We look for the biaxial strain in the (010) plane that brings the band gap of ZrSi2O6 (C222) to 5.06 eV, within 0.02 eV, using PBE calculations in Quantum ESPRESSO. Each candidate setting must come from this list: 0, +1.5, +3 and +4.5 %.

The search opens at +3 % with a result of 4.88 eV. Too low. To find the direction, we add a run at +4.5 % and obtain 4.69 eV. A linear estimate from the last two results points to about +1.6 %. We run the closest setting, +1.5 %, and get 5.01 eV. Still short of the target, we push on to 0 %, which returns 5.06 eV. That meets the target of 5.06 eV within the tolerance, so no further runs are needed.

The following table collects each calculation from the text, in the sequence in which it ran.

```
strain (%),band gap (eV)
3,4.88
4.5,4.69
1.5,5.01
0,5.06
```